# Tuning the mean nearest-neighbour distance of Si2Ge3SnN8 (Pm) by biaxial strain in the (001) plane

The target was a mean nearest-neighbour distance of 1.800 Å for Si2Ge3SnN8 (Pm), with a tolerance of 0.001 Å, and the setting to find was the biaxial strain in the (001) plane. All runs used PBEsol in Quantum ESPRESSO. Runs were possible at -1.6, -0.8, 0, +0.8 and +1.6 % and at no other settings.

I started at 0 %, which gave 1.802 Å.

With the result too high, I used the fact that stretching a crystal usually moves its atoms apart to pick the side of the next step. −1.6 % gave 1.797 Å.

A straight line through the last two runs reached the target at about −0.64 %. The nearest available setting was −0.8 %, which gave 1.800 Å.

The result was within the tolerance, which ended the search after three runs.